### Which share of P replaced by As gives InP (zinc blende) the required volume per atom

PET-OMat-S+D3(BJ) calculations in UPET locate the share of P replaced by As that gives InP (zinc blende) a volume per atom of 28.314 Å³, within 0.200 Å³. We can run calculations only at 0, 25, 50, 75 and 100 %.

The first run, at 50 %, gives 27.045 Å³.

That is too low, and one run does not show which way to go, so the second run uses 25 %. It gives 26.303 Å³.

From the last two runs, a linear estimate gives about 93 %. The closest setting is 100 %, and it gives 28.608 Å³.

The target lies between the results at 50 % and 100 %, so the next run uses 75 %, between them. It gives 27.819 Å³.

The available settings do not include one that hits the target. Settings 75 % and 100 % are adjacent and their results enclose 28.314 Å³, but both miss the tolerance. Setting 100 % gives the closer value, 28.608 Å³. A straight line through the two results crosses the target at about 91 %.